# Volume per atom of TiW (CsCl type) as a function of biaxial strain in the (001) plane

The aim here is to find the biaxial strain in the (001) plane at which TiW (CsCl type) has a volume per atom of 15.461 Å³, give or take 0.007 Å³. Each run uses PET-OMAD-S in UPET. The available settings are limited to -1, -0.5, 0, +0.5 and +1 %.

Run one is at 0 % and comes out at 15.498 Å³. The current value is too high. It is known that stretching a crystal usually gives it more volume, so −0.5 % is the sensible next setting. It gives 15.466 Å³. That is within tolerance of the target, so the search stops here after two runs.